The task in this exercise is to find the biaxial strain in the (10-10) plane that brings the electron mean free path at 300 K of Mg (hcp) to 24.33 nm, to within 0.10 nm, using PBEsol as implemented in the unnamed plane-wave code. Calculations are available only at the following settings: 0, +1.5, +3 and +4.5 %.

At 0 %, the first result is 26.31 nm.

Here the first result is too high, and it came from an extreme setting. That leaves settings on one side only. Taking +3 % next, we obtain 24.37 nm.

Since this result is within the tolerance of the target, no further run is needed.